Search among crystals of three elements for a chosen elastic constant C11

Among 10 crystals of three elements, one is sought whose elastic constant C11 lies within 2.00 GPa of 90.64 GPa. Candidates are calculated one after the other, using Stillinger-Weber in LAMMPS. Earlier calculations provide these values of the volume per atom:

```
candidate  structure  volume per atom (Å³)
Zn7Se5S2         R3m                  21.9
Zn6Te5Se       P-4m2                  27.4
Cd2TeS          P3m1                  29.1
Zn6HgTe7         R3m                  29.1
Hg8SeS7         P3m1                  25.5
Cd4HgS5         P3m1                  24.9
Cd4Te3Se       P-43m                  32.3
Cd2HgTe3       I-4m2                  33.9
Zn8Se3S5        P3m1                  21.0
Zn6SeS5        P-4m2                  20.3
```

Among crystals of three elements, those with a larger volume per atom mostly have a lower elastic constant C11. The search uses this as a guide.

1. The search starts with Zn8Se3S5. The result is 123.50 GPa.
2. The result is above the target. The next candidate should have a larger volume per atom. Cd2TeS, at 29.1 Å³, gives 81.09 GPa.
3. A linear estimate from the last two results gives a volume per atom of about 27.3 Å³. The closest remaining candidate is Zn6Te5Se, at 27.4 Å³. The result is 89.42 GPa.

That is close enough to 90.64 GPa. This crystal is the one looked for.